Tuning the mean nearest-neighbour distance of GePb (wurtzite) by biaxial strain in the (11-20) plane

The aim is to find the biaxial strain in the (11-20) plane at which GePb (wurtzite) has a mean nearest-neighbour distance of 2.7492 Å, within 0.0010 Å. Method: PET-OMAD-S in UPET 0.3.1. The search is limited to -0.75, 0, +0.75 and +1.5 %, as runs at other settings are not possible.

A run at +0.75 % yields 2.7429 Å. So far the result is too low. Because stretching a crystal usually moves its atoms apart, the search moves to +1.5 %, which gives 2.7487 Å. The result lies within the tolerance, so no further run is needed.